Using VASP 6.6.1 with PBEsol, we change the strain along [110] under uniaxial stress for GeSn (I-4m2) until its mean nearest-neighbour distance lies within 0.0010 Å of 2.8269 Å. The available settings are -1, 0, +1 and +2 %, and no others.

At 0 %, the first result is 2.8354 Å. So far the result is too high, and stretching a crystal usually moves its atoms apart. The search therefore moves to -1 % and obtains 2.8271 Å. The result is close enough to 2.8269 Å, and the search ends here.